## Selection of a crystal with a target volume per atom from crystals of space group P-6m2

From a set of 15 crystals of space group P-6m2, a crystal with a volume per atom of 38.3 Å³, allowing a deviation of 0.9 Å³, is to be found. Each candidate is calculated individually in VASP at the LDA level. The candidates are listed below together with their mean atomic mass, which is known beforehand.

| candidate | mean atomic mass (u) |
|---|---|
| MgSc7 | 42 |
| BN | 12 |
| Na2Hg2TeC | 98 |
| Ti2SiSn | 61 |
| Al2CdSnO6 | 38 |
| InAu2Sn | 157 |
| AlB5N6 | 14 |
| Cd3BiSbAs2 | 117 |
| Zr3MoN4 | 53 |
| Al2CO | 20 |
| AlBAs2 | 47 |
| Ti4ZnPbN2 | 62 |
| Sc2AlGaO6 | 28 |
| SnPbBi2 | 186 |
| NbAlWC | 79 |

Earlier results for crystals of space group P-6m2 show that those with a higher mean atomic mass mostly have a larger volume per atom. This is used to guide the choice of candidates.

The search starts with InAu2Sn, which gives 21.5 Å³. The last result falls short of the target. A candidate with a higher mean atomic mass is therefore calculated: SnPbBi2 (186 u), which yields 37.7 Å³. This is within the tolerance around the target of 38.3 Å³, so this crystal is the one sought. The search is ended after two runs.